# Which of the films with (100) faces has the required ionisation energy

This search covers 9 films with (100) faces. The goal is an ionisation energy of 6.4 eV within 0.1 eV, and candidates are calculated one after another using PBEsol in GPAW. Previous calculations provide the band gap for every candidate:

```
candidate	crystal structure	film	band gap (eV)
MgZn2O3(100)	Cmc2_1	14.6 Å	1.7
SiGeO4(100)	C2/m	13.1 Å	0.4
CdO(100)	P4_2/mnm	6.1 Å	0.5
GaInSeS(100)	Pmn2_1	3.9 Å	1.1
NaLiAl2Se4(100)	C222_1	9.1 Å	1.2
NaCuSe(100)	P4/nmm	8.1 Å	0.3
ZrTiO4(100)	I-4m2	5.8 Å	2.6
SrCu2SiS4(100)	I-42m	6.1 Å	1.5
SnSiO4(100)	I-4	13.1 Å	2.5
```

We rely on a trend seen earlier for films with (100) faces: where the band gap is larger, the ionisation energy is mostly higher as well. This helps decide which candidate comes next. The first candidate is SrCu2SiS4(100), and its ionisation energy comes out at 5.0 eV. To bring the value up toward the target, we try a larger band gap. SnSiO4(100), at 2.5 eV, gives 8.1 eV. That is above the target, so the next candidate should have a smaller band gap: MgZn2O3(100), whose band gap is 1.7 eV. It gives 6.4 eV. That meets the requirement, and this crystal is the one the search was after. The search took three runs.